The question considered is which biaxial strain in the (0001) plane brings the in-plane stress of TaMoSe3S (P3m1) to -4.7 GPa, with a tolerance of 0.5 GPa. It is answered by PBE+D3(BJ) calculations in GPAW. The search is restricted to the computed settings, namely -2, -1, +1 and +2 %.

A first calculation at -1 % gives -2.3 GPa. As more stretching needs more tensile stress, and the value obtained so far was too high, the search continued with -2 %. The result was -4.8 GPa.

This is within the tolerance, and the search ends here. An interpolation between the runs places the exact value of -4.7 GPa near -1.96 %.